The aim is to find which of 13 crystals that contain arsenic has an effective electron mass of 0.344 mₑ, within 0.020 mₑ. The effective electron mass is calculated for one candidate at a time with PBEsol in FLEUR. The crystal structures had been relaxed with r2SCAN before these calculations.

Values of the band gap from earlier calculations are available for the candidates and are summarised below.

| candidate | structure | band gap (eV) |
|---|---|---|
| Li2ScAsS4 | C2/m | 1.51 |
| Al2Ga2SbAs3 | Cmm2 | 0.38 |
| AlGa2As2P | P3m1 | 1.00 |
| BAs | zinc blende | 1.09 |
| Al3AsP2 | P3m1 | 1.25 |
| NaSrAs | half-Heusler | 1.21 |
| GaAs | zinc blende | 0.40 |
| Li9Sb2As | Immm | 0.75 |
| AlAs | zinc blende | 1.34 |
| TiRhAs | half-Heusler | 0.81 |
| Ba2TaAsO6 | Fm-3m | 2.30 |
| SrCa2As2 | P-3m1 | 1.50 |
| Al2InAsP2 | P3m1 | 1.28 |

Earlier results for crystals that contain arsenic show that those with a larger band gap mostly have a larger effective electron mass. This was used to guide the choice.

The search begins with Al3AsP2, which gives 0.318 mₑ. The value is below the target, and Al2InAsP2, with a larger band gap of 1.28 eV, is tried next. It gives 0.339 mₑ. The result matches the target of 0.344 mₑ, so this is the crystal sought. The search took two runs.